For TaNb3Ga4O16 (C2), runs with HSE06 in VASP 6.6.1 were used to locate the strain along [001] under uniaxial stress that gives a minimum direct gap of 4.961 eV ± 0.004 eV. Calculations are available only at the following settings: -3.6, -2.4, -1.2 and 0 %.

At 0 %, the initial calculation yields 5.013 eV.
A value that is too high at the outermost setting leaves only one direction open. This was the outcome of the first run, and the search continued with −2.4 %, which gave 4.962 eV.
The target is reached at −2.4 %, where the result is 4.962 eV, after two runs.